Which of the crystals that contain potassium has the wanted volume per atom

Task: among 12 crystals that contain potassium, identify one whose volume per atom is 40.451 Å³ to within 0.900 Å³. The volume per atom is obtained with TPSS calculations in VASP, one crystal at a time.

The mean atomic mass, already known for each candidate, is listed below.

| candidate | mean atomic mass (u) |
|---|---|
| K2NbRuO6 (Fm-3m) | 36.82 |
| K2PtCl6 (Fm-3m) | 54.00 |
| KMgF3 (cubic perovskite) | 24.08 |
| KYO2 (R-3m) | 40.00 |
| KPb2 (cubic Laves) | 151.17 |
| KSbS2 (R-3m) | 56.24 |
| RbKH2 (P4/mmm) | 31.65 |
| KBi2 (cubic Laves) | 152.35 |
| KLaHf2O6 (Amm2) | 63.10 |
| KGeI3 (cubic perovskite) | 98.49 |
| KLiTe (P4/nmm) | 57.88 |
| KIn3 (Fm-3m) | 95.89 |

Earlier results for crystals that contain potassium show that those with a higher mean atomic mass mostly have a larger volume per atom. This guides the choice.

1. Starting with KSbS2, the calculated volume per atom is 26.512 Å³.
2. Too low. We therefore take KGeI3, whose mean atomic mass is higher (98.49 u), and obtain 40.870 Å³.

The target of 40.451 Å³ is met by KGeI3 (40.870 Å³), after two runs.